Calculations with SCAN in VASP are used to find out at which biaxial strain in the (10-10) plane the maximum atomic spin moment of CrSb (NiAs type) equals 3.194 μB, within 0.005 μB. These calculations start from structures that had already been relaxed with PBEsol. Only the following settings are available for runs: 0, +1.2, +2.4 and +3.6 %.

Starting at 0 %, we find 3.166 μB. An initial calculation at the limit of the range gave a value below the target. Only settings in one direction are therefore left, and +1.2 % follows with 3.197 μB. We have reached the target of 3.194 μB within the tolerance, which ends the search.